This search looks for the biaxial strain in the (001) plane that gives Zr2TiMoN4 (I-4m2) a strain normal to the plane of -0.341 % ± 0.080 %. The runs are made with PBEsol in the unnamed plane-wave code. Results can be obtained at -2, -1, +1 and +2 % only.

The search starts at -1 %. The result is 0.391 %. So far the value is too high. It is known that a crystal that is stretched in a plane usually gets thinner across it. This points to +2 % as the next setting. The result is -0.734 %. A straight line through the last two runs reaches the target near +1.0 %. The nearest available setting is +1 %, which gives -0.371 %. This is within the tolerance. The search ends.